Tuning the effective electron mass of ScAl2N3 (P3m1) by strain along [0001] under uniaxial stress

The aim is to find the strain along [0001] under uniaxial stress that brings the effective electron mass of ScAl2N3 (P3m1) to 1.18 mₑ, to within 0.01 mₑ. Calculations use GLLB-SC in GPAW. Structural relaxation was done separately, with PBEsol. Only the settings 0, +1, +2 and +3 % are available for runs.

We start at 0 % and obtain 1.11 mₑ. Starting from an extreme setting left just one direction open once the first value proved too low. Next in line is +2 %, which yields 1.27 mₑ.

A straight line through the last two runs reaches the target at about +0.9 %. The nearest available setting is +1 %, which gives 1.18 mₑ. That is close enough to the target of 1.18 mₑ, and the search stops here.

The following table gives each run in turn, from first to last.

```
strain (%)  electron mass (mₑ)
0                         1.11
2                         1.27
1                         1.18
```